Which pressure brings the lattice parameter c of TiNbMo2N4 (Cm) to 5.4459 Å? We accept anything within 0.0020 Å. To find out, we run PBE in SIESTA 5.4.2. There are runs at 0, 1.5, 3 and 4.5 GPa. Those are the only settings we can use.

First try: 0 GPa. That gives 5.4558 Å.

The value came out too high. What we know is that pressure usually shortens the lattice parameters. So 1.5 GPa is the sensible next step. It gives 5.4445 Å. That is close enough to the target. The search took two runs.